Here I looked for the strain along [001] under uniaxial stress that gives SrCa3Hg2Sn2 (P-4m2) a mean nearest-neighbour distance of 3.385 Å, allowing a deviation of 0.002 Å. All runs used PBE in CP2K. Keep in mind that we can only run the calculations at -1.5, 0, +1.5 and +3 %, so the answer has to be one of those settings.

The first run, at 0 %, gives 3.369 Å.

The current result is too low, and stretching a crystal usually moves its atoms apart. Putting those two together, the next setting to try was +1.5 %. It gave 3.380 Å.

Moving in the same direction was correct but did not go far enough. At +3 %, further along, the value is 3.391 Å.

Between +1.5 % and +3 % there is no setting left to try, and neither result is within the tolerance of the target. The target, 3.385 Å, lies between them. The nearest result is that of +1.5 %, 3.380 Å, and a linear interpolation puts the crossing at about +2.2 %.